The question here is at which share of Zr replaced by Ti the mean nearest-neighbour distance of ZrRe2 (P6_3/mmc) reaches 2.75 Å, within 0.01 Å. We answer it with r2SCAN calculations in the unnamed plane-wave code. The available settings are limited to 0, 25, 50, 75 and 100 %.

We start at 75 % and get 2.69 Å. Too low so far. To see which way the value moves, we make a second run at 50 %, which gives 2.71 Å. We are heading in the right direction, just not far enough yet. At 25 % the result is 2.73 Å. The last step went the right way but not far enough, so we go on to 0 %. It gives 2.75 Å. The result is close enough to the target, so we are done after four runs.